I searched for the share of Sb replaced by P that gives Al5Sb4As (Cm) a lattice parameter a of 6.762 Å, accepting a deviation of 0.030 Å. All runs used PBEsol with GPAW. Runs are possible at 0, 37.5, 62.5, 75 and 100 % and at no other settings.

At 0 %, the calculation gives 7.412 Å. With the first run at the end of the available range giving a value that is too high, all remaining settings lie on one side of it. Of these, 37.5 % is tried next and gives 7.162 Å. Drawing a straight line through the two most recent points puts the target near 98 %, so the next run is at 100 %, the closest setting available, and it yields 6.750 Å. This agrees with 6.762 Å within the tolerance, so no further runs are needed.